The pressure at which the density of Ru (hcp) equals 12.65 g/cm³ within 0.03 g/cm³ is sought. Calculations are carried out with PBE in CP2K. Calculations can be performed only at 0, 4, 8, 12 and 16 GPa.

A first calculation at 0 GPa yields 12.07 g/cm³. The value obtained so far is too low. Since pressure raises the density, the next run is made with 8 GPa, which gives 12.36 g/cm³. The last two runs are joined by a straight line, which meets the target at roughly 16.0 GPa. A run at 16 GPa, the nearest available setting, yields 12.63 g/cm³. This is within the tolerance around the target of 12.65 g/cm³, and the search is ended after three runs.